Which of 8 crystals of space group Pm-3m that contain sulfur has an effective electron mass of 0.398 mₑ, within 0.008 mₑ? Candidates are calculated one after another with r2SCAN in VASP. Below, the band gap of each candidate is given as found in earlier calculations.

| candidate | band gap (eV) |
|---|---|
| MgCd3S4 | 0.7 |
| Sr4Se3S | 2.7 |
| Mg3CdS4 | 1.0 |
| SrPb3S4 | 0.8 |
| Ba3PbS4 | 2.1 |
| K3SF | 3.1 |
| Sr3PbS4 | 1.8 |
| Sr4SeS3 | 2.8 |

In earlier results for crystals of space group Pm-3m that contain sulfur, crystals whose band gap is larger mostly had a larger effective electron mass. The search follows this rule within the family. Starting with Mg3CdS4 gives 0.220 mₑ. The value is below the target. A candidate with a larger band gap, Sr4SeS3 at 2.8 eV, gives 0.408 mₑ. From a linear estimate the target lies near a band gap of 2.7 eV. Among the candidates left, Sr4Se3S at 2.7 eV is closest. It returns 0.396 mₑ. This is the crystal the search was looking for, found after three runs.